Among 11 crystals of space group P4/mbm, we look for a volume per atom of 13.3 Å³, within 0.4 Å³. One candidate at a time, PBE calculations in VASP 6.6.1 give the volume per atom. Below, each candidate comes with its known mean atomic mass.

```
candidate   mean atomic mass (u)
Mg2CrTl5B2                 114.4
Sc2MnRh5B2                  68.1
Co3Re4B4                    87.7
ZnNi2Sn6                    99.4
PrMn9In2                    72.1
CrMo2C2                     53.6
Dy2MgNi2                    93.3
Er2MgNi2                    95.2
Nb2VGe2                     76.4
Nb3B2                       60.1
Sr2ZrTiO6                   41.0
```

Among crystals of space group P4/mbm, a higher mean atomic mass mostly goes with a larger volume per atom, according to earlier results. This guides which candidate we try. We start with Nb3B2, which gives 12.7 Å³. The value falls short, and Sc2MnRh5B2 (mean atomic mass 68.1 u, which is higher) comes next, giving 13.4 Å³. That makes this crystal the one we want, and we stop here.